We look for a crystal among 13 crystals of space group P-3m1 that contain tin whose density of states near the Fermi level is 0.248 states/eV per atom, to within 0.008 states/eV per atom. Each candidate is calculated in turn, using r2SCAN in VASP. Structural relaxation was done separately, using PBE.

Each candidate's mean atomic mass is already known. The table below shows these values.

```
candidate  mean atomic mass (u)
GeSn2                    103.35
NiPtSn2                  122.80
AuPtSn2                  157.37
PdPtSn2                  134.73
AgAuSn2                  135.56
AgPtSn2                  135.09
SiSn                      73.40
CuPtSn2                  124.01
Cu3AuSn4                 107.81
CuAuSn2                  124.48
Ni3AuSn2                 101.74
CuAgSn2                  102.21
SrSi2Sn2                  76.24
```

For crystals of space group P-3m1 that contain tin, earlier results link the mean atomic mass and the density of states near the Fermi level. Where the mean atomic mass is higher, the density of states near the Fermi level is mostly higher. This guides the selection.

The search begins with AgAuSn2, which gives a density of states near the Fermi level of 0.362 states/eV per atom.

This is too high. A crystal with a lower mean atomic mass is next: Cu3AuSn4, with 107.81 u. It gives 0.330 states/eV per atom.

The target is lower than this result. A candidate with a lower mean atomic mass is therefore chosen. Ni3AuSn2, at 101.74 u, gives 0.405 states/eV per atom.

The result for Ni3AuSn2 runs against the rule. Clearly mean atomic mass is not the only factor. Since the value exceeds the target, the next candidate has a lower mean atomic mass. This is SiSn (73.40 u), which yields 0.246 states/eV per atom.

This crystal meets the requirement. The search ends after four runs.